# The biaxial strain in the (0001) plane at which Si4GeSnC4 (P3m1) reaches a given volume per atom

At what biaxial strain in the (0001) plane does the volume per atom of Si4GeSnC4 (P3m1) come to 13.55 Å³, within 0.03 Å³? This is answered by calculations with GFN1-xTB, carried out in tblite. Calculations exist at -0.75, 0, +0.75 and +1.5 %. Settings in between were not run.

The first setting tried is −0.75 %, and the result is 13.44 Å³.
Because stretching a crystal usually gives it more volume, a value that is too low tells us which side to search next. The next setting is 0 %, with a result of 13.56 Å³.
Since this falls within the tolerance, the search is complete.
Interpolated between the runs, the point where the value is exactly 13.55 Å³ lies at about −0.062 %.